In this part I wanted to find out which of 8 crystals that contain silicon has a minimum direct gap of 3.75 eV, within 0.20 eV. I calculated the minimum direct gap for one candidate at a time with r2SCAN+rVV10 in VASP. The crystal structures used here had already been relaxed with PBE.

For every candidate the mean atomic mass was known beforehand, as shown in the table.

```
candidate  structure  mean atomic mass (u)
Si7Ge          P-43m                    34
Si5PbN8         R-3m                    33
SiC         wurtzite                    20
SiC           P6_3mc                    20
SiO2          rutile                    20
Si7PbC8         P3m1                    31
RuSi           P2_13                    65
TiSiO4          Fmmm                    23
```

Since earlier results for crystals that contain silicon show that a higher mean atomic mass mostly means a smaller minimum direct gap, I used the mean atomic mass to decide where to look next.

1. I began the search with Si5PbN8 and obtained 1.40 eV.
2. The value was too low. I therefore picked SiC (wurtzite), with a lower mean atomic mass of 20 u, and got 4.40 eV.
3. A straight line through the last two results puts the target at a mean atomic mass of about 23 u. Of the candidates left, TiSiO4 (23 u) comes nearest, and it gave 3.86 eV.

I took this crystal as the answer, having made three runs.